This section finds the biaxial strain in the (001) plane at which the mean nearest-neighbour distance of Ga2In2AsP3 (Pm) comes to 2.441 Å, within 0.001 Å, using calculations with PBEsol in VASP 6.6.1. Calculations are available only at -0.75, 0, +0.75 and +1.5 %.

At 0 %, the first calculation gives 2.428 Å. The value found up to this point is too low. Stretching a crystal usually moves its atoms apart, so the search moves to +0.75 %, where the result is 2.435 Å. A straight line through the last two runs reaches the target at about +1.39 %. The nearest available setting is +1.5 %, which gives 2.441 Å. The result is within the tolerance, and with that the search is complete after three runs.